This search goes through 11 films that contain potassium until one reaches an ionisation energy of 5.63 eV within 0.10 eV. Calculations use PBEsol in VASP 6.6.1, one candidate at a time.

Previous calculations provide the band gap of every candidate, as listed below.

| candidate | crystal structure | film | band gap (eV) |
|---|---|---|---|
| KNa2SbS4(001) | I-42m | 7.8 Å | 2.369 |
| K2BrCl(11-20) | R-3m | 6.8 Å | 3.898 |
| KBiS2(11-20) | R-3m | 12.3 Å | 1.784 |
| KNaF2(11-20) | R-3m | 8.7 Å | 4.828 |
| KBrF6(11-20) | R-3 | 3.8 Å | 3.825 |
| KSr2AsI2(11-20) | P-6m2 | 9.0 Å | 0.771 |
| KF(110) | – | 11 Å, K at the surface | 4.791 |
| K4PdPt(11-20) | R-3m | 5.4 Å | 0.988 |
| KTlO(010) | C2/m | 3.6 Å | 1.729 |
| RbKS3(100) | Cmc2_1 | 7.4 Å | 1.656 |
| K2MgCl4(100) | I4/mmm | 12.3 Å | 4.414 |

Among films that contain potassium, a larger band gap has mostly gone with a higher ionisation energy in earlier results. The search uses this to pick candidates. The first candidate is KNaF2(11-20), with an ionisation energy of 5.81 eV. That is too high, so a crystal with a smaller band gap comes next: KF(110), with a band gap of 4.791 eV. It gives 5.61 eV. It is the crystal that was looked for, found after two runs.